The question for this entry: which of 11 crystals that contain gallium has a minimum direct gap of 4.0 eV, within 0.1 eV? We calculate the minimum direct gap with HSE06@PBE in GPAW, one candidate at a time. The crystal structures were relaxed beforehand with PBE, not with the method used for these values.

Each candidate's mean atomic mass is known in advance and given below.

| candidate | structure | mean atomic mass (u) |
|---|---|---|
| Ga2AsP | Cm | 61 |
| GaIn2BiS6 | R3 | 70 |
| AlGa2As2P | P3m1 | 58 |
| Al6Ga2P7N | Cm | 33 |
| AlGa2N3 | I-4m2 | 35 |
| GaInTl2Se4 | I-42m | 114 |
| Al2GaBP4 | Pm | 32 |
| Al5GaP6 | P31m | 33 |
| Ga3As2P | Imm2 | 65 |
| AlGaBAs3 | C222_1 | 55 |
| GaAlN2 | Pm | 31 |

For crystals that contain gallium, earlier results show a minimum direct gap that is mostly smaller where the mean atomic mass is higher. We let this guide which candidate to try.

1. We begin with Ga2AsP and obtain 1.6 eV.
2. That is too low, so next we take a crystal with a lower mean atomic mass: GaAlN2, whose mean atomic mass is 31 u. It gives 4.1 eV.

That is within the tolerance, so this is the crystal we were looking for.